The task: find the biaxial strain in the (0001) plane at which Ti3C2 (R3m) has a density of 4.434 g/cm³, to within 0.010 g/cm³. We compute with PBE in VASP. Runs are possible at 0, +1, +2 and +3 %, and at no other setting.

At 0 %, the first calculation yields 4.566 g/cm³. We know that stretching a crystal usually lowers its density. With the current value too high, this points to +1 %, which yields 4.500 g/cm³. A straight line through the last two runs reaches the target at about +2.0 %. The nearest available setting, +2 %, gives 4.435 g/cm³. The result meets the target 4.434 g/cm³ within the tolerance, and we stop here after three runs.

Below, the runs appear in the order in which we perform them.

| strain (%) | density (g/cm³) |
|---|---|
| 0 | 4.566 |
| 1 | 4.500 |
| 2 | 4.435 |